### A target band gap among crystals that contain germanium

Among 9 crystals that contain germanium, one with a band gap of 0.434 eV, within 0.100 eV, is sought. Candidates are calculated one at a time with PBE in GPAW. Before these calculations, all structures had been relaxed with r2SCAN. Known for all candidates is the mean atomic mass, listed here:

| candidate | mean atomic mass (u) |
|---|---|
| Ge3SnTe4 (C2/m) | 105.9 |
| NbWSi3Ge (Cm) | 72.3 |
| SiGe5 (I-4m2) | 65.2 |
| GeO2 (C222_1) | 34.9 |
| SiGeO4 (P2_1) | 27.5 |
| Pd4Ge2SnPb (Pm) | 112.1 |
| MgGeO2 (R-3m) | 32.2 |
| GeO2 (P6_222) | 34.9 |
| Si4GeSn2PbO16 (Cm) | 36.9 |

For crystals that contain germanium, earlier results show that the band gap is mostly smaller when the mean atomic mass is higher, so the next candidate is chosen with that in mind. The search starts with GeO2 (C222_1), which gives 3.662 eV. Too high, so the search moves to a higher mean atomic mass. Ge3SnTe4, at 105.9 u, gives 0.280 eV. That is too low, so a crystal with a lower mean atomic mass comes next: SiGe5, with 65.2 u. It gives 0.396 eV. It is therefore the crystal that was sought, and no further candidates need checking.